The runs below search for the biaxial strain in its plane that gives SnS (single layer) a band gap of 1.201 eV, allowing 0.004 eV either way. They were done with LDA in FLEUR. The crystal structures had been relaxed with PBEsol before these calculations were made. The settings covered by the runs are -0.75, 0, +0.75 and +1.5 %. No other settings can be checked with this data.

Starting at 0 %, the calculation gives 1.231 eV. Since the value is too high and the direction is not yet known, a second run is made at -0.75 %. The result is 1.198 eV. Since this falls within the tolerance, the search is complete.